There are 11 crystals that contain sodium to choose from. The aim is a band gap of 0.6 eV, within 0.1 eV. Candidates are calculated one after the other with PBE in VASP. Each candidate's volume per atom is available from earlier calculations. These values appear in the table that follows.

```
candidate            volume per atom (Å³)
NaTa2Ag3Sb2O12 (R3)                12.265
Na2GaCoO4 (P-3m1)                  10.232
NaLi2TlTe3 (P4/mmm)                32.809
Na4SnO4 (P-1)                      15.571
NaCaIn3P4 (P-43m)                  27.052
KNaH2S2 (Pm)                       21.667
Na5Ag3O4 (I4/mmm)                  16.448
Na4MnNiCl8 (P2/m)                  22.507
Na3TaNb2O9 (P-3m1)                 12.571
NaIn3 (Fm-3m)                      26.903
CsNaNbSe2 (P3m1)                   29.982
```

For crystals that contain sodium, earlier results indicate that the volume per atom and the band gap tend to move in opposite directions. This informs which candidate to try.

A first calculation, for Na3TaNb2O9, gives a band gap of 1.8 eV. Too high. We move to a larger volume per atom and select Na4MnNiCl8, with 22.507 Å³. There the value is 0.6 eV. With this result the target is met. The search ends here.